The goal is a density of 2.6 g/cm³ for In3P2N (Pm), within 0.1 g/cm³. We look for the share of In replaced by Al that gives it. The runs use MACE-MPA-0 in MACE. Nothing between the listed points is computed. The available settings are 0, 33.3, 66.7, 83.3 and 100 %.

We start at 66.7 %. The result is 3.7 g/cm³.

Too high. With only one point, the direction is unclear. A second run at 100 % gives 2.6 g/cm³.

This meets the target 2.6 g/cm³ within the tolerance. No more runs are needed.